Which of 8 films with (10-11) faces has a maximum atomic spin moment of 2.7 μB, within 0.1 μB? Candidates are calculated one at a time with PBE in VASP.

Earlier calculations provide the density of states near the Fermi level for every candidate. The following table collects these values.

<table>
<tr><th>candidate</th><th>crystal structure</th><th>film</th><th>DOS within 0.2 eV of the Fermi level (states/eV per atom)</th></tr>
<tr><td>Ni2Cu3(10-11)</td><td>R-3m</td><td>4.4 Å</td><td>1.0</td></tr>
<tr><td>VNi2S2(10-11)</td><td>–</td><td>8 Å, V at the surface</td><td>0.8</td></tr>
<tr><td>AlCo(10-11)</td><td>R-3m</td><td>4.7 Å</td><td>0.6</td></tr>
<tr><td>Ni4Pd(10-11)</td><td>R-3m</td><td>6.7 Å</td><td>1.7</td></tr>
<tr><td>Al4Co(10-11)</td><td>R-3m</td><td>9.8 Å</td><td>0.6</td></tr>
<tr><td>NiPd(10-11)</td><td>R-3m</td><td>9.3 Å</td><td>1.7</td></tr>
<tr><td>CrNi2S2(10-11)</td><td>–</td><td>8 Å, Cr at the surface</td><td>0.6</td></tr>
<tr><td>FeCu4(10-11)</td><td>R-3m</td><td>8.8 Å</td><td>0.5</td></tr>
</table>

For films with (10-11) faces, earlier results link the density of states near the Fermi level to the maximum atomic spin moment. Those with a higher density of states near the Fermi level mostly have a smaller maximum atomic spin moment. The search makes use of this trend. Candidate 1 is Ni4Pd(10-11). Its maximum atomic spin moment is 0.8 μB. The result is below the target. A lower density of states near the Fermi level is chosen next: VNi2S2(10-11), with 0.8 states/eV per atom, which gives 1.8 μB. Too low a result calls for a lower density of states near the Fermi level. The candidate FeCu4(10-11), at 0.5 states/eV per atom, gives 2.7 μB. The crystal therefore meets the target. No further candidates were examined.